Given 14 crystals of three elements, we look for one whose minimum direct gap equals 2.7 eV within 0.2 eV, calculating candidates one by one with HISS+SOC in the unnamed plane-wave code.

For all candidates, the mean atomic mass is available beforehand:

| candidate | structure | mean atomic mass (u) |
|---|---|---|
| GeSn3O8 | Cmmm | 46.4 |
| BaW2S6 | C2/m | 77.5 |
| AlIn3P4 | P3m1 | 61.9 |
| GaInTe2 | I4/mcm | 109.9 |
| CuBSe2 | I-42d | 58.1 |
| MgBi2O6 | C2/m | 59.8 |
| PbSeS | P4/mbm | 106.1 |
| SiSn3O8 | Cmmm | 42.7 |
| MgP2O6 | C2/m | 20.2 |
| BaW2Se6 | C2/m | 108.8 |
| HfSn3O8 | Cmmm | 55.2 |
| MgV2O6 | C2/m | 24.7 |
| AlIn3As4 | P3m1 | 83.9 |
| MgTa2O6 | C2/m | 53.6 |

Earlier results for crystals of three elements show that those with a higher mean atomic mass mostly have a smaller minimum direct gap. This guides the choice of the next candidate.

A first calculation, for AlIn3As4, yields a minimum direct gap of 1.1 eV. The result falls short of the target. We therefore choose AlIn3P4, whose mean atomic mass is lower (61.9 u), and obtain 2.4 eV. The line through the two most recent results reaches the target near a mean atomic mass of 56.8 u. We take CuBSe2 (58.1 u) and obtain 2.7 eV. This crystal is the one sought, and the search ends.